The task is to find, among 13 crystals that contain aluminium, the one with a volume per atom of 32.82 Å³ within 0.30 Å³. Calculations with r2SCAN+D3(BJ) in GPAW 26.7.0 treat the candidates one by one. For every candidate, the mean atomic mass is already known and appears in the table.

```
candidate     structure  mean atomic mass (u)
Al5GaAs3P3         Pmm2                 43.53
AlInBiAs            R3m                106.43
Al4Sb3As           P3m1                 68.52
AlPS4              I222                 31.03
AlIn3Sb4           Pmm2                107.31
AlCuSe2           I-42d                 62.12
AlAs           wurtzite                 50.95
Al2AsP              R3m                 39.96
CaAl2       cubic Laves                 31.35
AlGa2As2P         I-4m2                 57.87
Al2GaSbAs2        I-4m2                 65.88
AlSbP2            P-4m2                 52.67
Al2SbP             P3m1                 51.67
```

The search relies on a trend from earlier results for crystals that contain aluminium: where the mean atomic mass is higher, the volume per atom is mostly larger as well.

The search starts with AlAs, whose volume per atom comes out at 22.65 Å³.

The value is too low, so AlIn3Sb4, with a higher mean atomic mass of 107.31 u, comes next and gives 32.96 Å³.

This crystal is the one the search looks for, so the search stops here.